# Finding the pressure that gives SrHfO3 (cubic perovskite) a chosen density

Calculations with SevenNet-0+D3(BJ) in SevenNet are used to find the pressure at which SrHfO3 (cubic perovskite) has a density of 7.72 g/cm³, to within 0.02 g/cm³. The choice is limited to 0, 3, 6 and 9 GPa, because runs were possible only at these settings.

The search begins at 0 GPa, and the result there is 7.46 g/cm³.
Up to this point the value was too low. It is known that pressure raises the density, so the search moved to 3 GPa and obtained 7.59 g/cm³.
A linear estimate based on the last two runs points to about 6.0 GPa. We therefore run at 6 GPa, the closest available setting, and obtain 7.71 g/cm³.
This meets the target within the tolerance, which ended the search.

The table below lists all runs described above, in the order in which they were made.

| pressure (GPa) | density (g/cm³) |
|---|---|
| 0 | 7.46 |
| 3 | 7.59 |
| 6 | 7.71 |